The question is at which share of C replaced by F the density of states near the Fermi level of HfC (rock salt) reaches 0.160 states/eV per atom, within 0.004 states/eV per atom. Calculations with PBEsol in CP2K 2026.2 are used to answer it. Before these calculations, all structures had been relaxed with r2SCAN. The accessible settings are limited to 0, 3.7, 6.25 and 12.5 %.

Starting at 3.7 %, the calculation returns 0.169 states/eV per atom. Since the value is too high and one run gives no trend, a further run follows at 12.5 %. It gives 0.233 states/eV per atom. The direction of the last step was wrong. The search turns to 0 %, which yields 0.150 states/eV per atom. A linear interpolation between the results for 0 % and 3.7 % reaches the target of 0.160 states/eV per atom at about 1.9 %. That point lies between two available settings. Neither of them meets the tolerance. The closest result is 0.169 states/eV per atom, for 3.7 %.